Which of the crystals that contain indium has the wanted formation energy

Using PET-OMat-S+D3(BJ) in UPET 0.3.1, candidates among 11 crystals that contain indium are calculated one by one until one has a formation energy within 0.040 eV/atom of -0.441 eV/atom. Already available for every candidate is its mean atomic mass:

| candidate | structure | mean atomic mass (u) |
|---|---|---|
| Ga3InSbAs3 | Cm | 83.8 |
| In4AsP3 | R3m | 78.4 |
| Ga5InTe6 | Cm | 102.4 |
| GaIn3Te2S2 | P3m1 | 91.7 |
| InAgSe2 | I-42d | 95.2 |
| YScInN3 | Cmcm | 48.5 |
| GaInTeSe | Pm | 97.8 |
| In2SeS | P-6m2 | 85.2 |
| Sc4Al2InN7 | R3m | 31.9 |
| AlIn4Sb3As2 | Cm | 100.1 |
| Sc3In2N5 | Immm | 43.5 |

To choose the next candidate, use the trend seen earlier for crystals that contain indium: those with a higher mean atomic mass mostly have a higher formation energy.

1. The search begins with Ga5InTe6, which gives -0.302 eV/atom.
2. Too high. Next is InAgSe2, chosen for its lower mean atomic mass of 95.2 u, and it gives -0.358 eV/atom.
3. That is too high, so a crystal with a lower mean atomic mass comes next: GaIn3Te2S2, with a mean atomic mass of 91.7 u. It gives -0.416 eV/atom.

That matches the target of -0.441 eV/atom, and the search stops after three runs.